### Finding the strain along [110] under uniaxial stress that gives Al2CoNi2Ge (P4mm) the wanted uniaxial stress

Question: at which strain along [110] under uniaxial stress does Al2CoNi2Ge (P4mm) reach a uniaxial stress of 1.7 GPa, to within 0.3 GPa? The answer comes from PET-OMat-S calculations run in UPET. We only have calculations at -2.4, -1.2, +1.2 and +2.4 %, so those are the settings to choose from.

A first calculation at +2.4 % comes out at 3.3 GPa.

So far the result is too high. We know that more stretching needs more tensile stress, so the search moves to −1.2 %. That run gives −1.8 GPa.

A straight line through the last two runs reaches the target at about +1.3 %. The nearest available setting is +1.2 %, which gives 1.7 GPa.

That result is within the tolerance, which ends the search.